Which of 9 crystals of the Cu3Au type that contain bismuth has a lattice parameter a of 3.8549 Å, within 0.0400 Å? The lattice parameter a is calculated for one candidate at a time, with PBE in VASP.

The following table gives the known mean atomic mass of each candidate.

```
candidate  mean atomic mass (u)
B3Bi                       60.4
RbBi3                     178.1
W3Bi                      190.1
Mo3Bi                     124.2
BiP3                       75.5
BiSe3                     111.5
CsBi3                     190.0
MoBi3                     180.7
BiSb3                     143.6
```

For crystals of the Cu3Au type that contain bismuth, earlier results indicate that the mean atomic mass and the lattice parameter a mostly rise together. Candidates were therefore chosen on this basis. The first candidate is W3Bi, and its lattice parameter a comes out as 4.1671 Å. Since the value is too high, a candidate with a lower mean atomic mass is chosen. BiSb3 (143.6 u) gives 4.8521 Å. With BiSb3, the search moves away from the target, contrary to the rule of thumb. The mean atomic mass is therefore not decisive on its own. The search is continued. Since the value is too high, a candidate with a lower mean atomic mass is chosen. B3Bi (60.4 u) gives 3.8356 Å. The target 3.8549 Å is thereby met, so this crystal was taken as the one looked for.